This search looked for the strain along [110] under uniaxial stress that brought the density of Cr3Ir (Pm-3n) to 11.995 g/cm³, with a tolerance of 0.006 g/cm³, using PBEsol in VASP. The workflow allowed runs at -1.6, -0.8, 0, +0.8 and +1.6 % and at no other settings.

Starting at +0.8 %, the calculated value was 11.921 g/cm³. The run left the value too low. As stretching a crystal usually lowers its density, the setting was moved to −0.8 %, and the result was 11.981 g/cm³.

The last step had gone the right way but not far enough, so the next run was made at −1.6 %, further on. It gave 12.012 g/cm³. The target of 11.995 g/cm³ fell between the results of −1.6 % and −0.8 %, two neighbouring settings, and neither result was within the tolerance. The search therefore ended without a match. Of the two, −0.8 % came closest, with 11.981 g/cm³. Interpolating linearly between the two results gave an estimate of about −1.16 % for the target.